For Zn2SeS (P-4m2), the aim is a density of 4.759 g/cm³, within 0.005 g/cm³. The question is what biaxial strain in the (110) plane gets there, and PBE+D3(BJ) calculations in GPAW answer it. Here the choice is restricted: a run can be set up at -1.5, -0.75, 0, +0.75 and +1.5 %, but nowhere else.

Starting at 0 %, the calculation gives 4.787 g/cm³.

The result so far is too high, and physics points the way: stretching a crystal usually lowers its density. Moving accordingly to +0.75 % gives 4.760 g/cm³. That is within the tolerance, so the search ends after two runs.